Screening crystals of space group R3 for a chosen value of the band gap

Using HSE06@PBE in GPAW, we calculate the band gap of 11 crystals of space group R3 one at a time until one comes to 0.918 eV, within 0.100 eV. Structural relaxation was carried out earlier with r2SCAN and not repeated for these calculations. The candidates and their known mean atomic masses are as follows.

| candidate | mean atomic mass (u) |
|---|---|
| Li2ZrSO6 | 23.3 |
| Ag3SCl | 78.2 |
| Li2ZrSeO6 | 28.0 |
| Al2GaInO6 | 33.5 |
| Cd3SeS2 | 80.1 |
| YAlIn2O6 | 44.2 |
| LuAl4In3O12 | 41.0 |
| KLiTa2O6 | 50.4 |
| Y3AlO6 | 39.0 |
| Li2ZrTeO6 | 32.9 |
| LuAlGa2Se6 | 81.5 |

The choice is guided by what earlier results show for crystals of space group R3, namely that a higher mean atomic mass mostly comes with a smaller band gap.

We calculate Cd3SeS2 first and obtain 1.732 eV.

To bring the value down, we pick LuAlGa2Se6, whose mean atomic mass of 81.5 u is higher. This yields 0.944 eV.

This is the crystal we were looking for, and the search ends here.